For K3TaO8 (I-42m), we look for the biaxial strain in the (001) plane giving an in-plane stress of 0.833 GPa, accepting results within 0.200 GPa. The calculations use PET-OMAD-S in UPET. Only the settings -1.6, -0.8, +0.8 and +1.6 % are available for runs in this workflow.

Starting at +1.6 % gives a value of 1.493 GPa. Because more stretching needs more tensile stress and the current value is too high, the workflow selects +0.8 % as the next setting. It returns 0.785 GPa.

With this value inside the tolerance, the workflow finishes. Interpolated between runs, the exact value of 0.833 GPa corresponds to about +0.854 %.